Using vdW-DF-cx in VASP 6.6.1, we search for the biaxial strain in its plane at which the ionisation energy of InSe (single layer) equals 6.123 eV, give or take 0.004 eV. Since calculations could be done at -0.5, 0, +0.5 and +1 % only, the question must be answered among these values.

Starting at +0.5 %, we find 6.097 eV. This is too low, and a single run does not tell us which way to move, so a second run is made at +1 %. It gives 6.068 eV. Fitting a straight line to the last two runs puts the target at about +0.05 %. We take 0 %, as close as we can get, and find 6.124 eV. We have thus reached 6.123 eV within the tolerance, and the search finishes here.